Solving for the pressure at which HgSe (zinc blende) reaches a target mean nearest-neighbour distance

The pressure is varied for HgSe (zinc blende). The aim is a mean nearest-neighbour distance of 2.59 Å, with a tolerance of 0.01 Å. MACE computes each run with MACE-MPA-0+D3(BJ). Only the following settings can be computed: 0, 2, 4, 6 and 8 GPa.

First run: at 0 GPa, the value is 2.68 Å. The value so far is too high. We know that pressure usually brings the atoms closer together. The next setting is therefore 4 GPa. It gives 2.62 Å. Draw a straight line through the last two points. It meets the target near 6.0 GPa. At 6 GPa, the closest setting, we get 2.59 Å. This is close enough. The search is complete after three runs.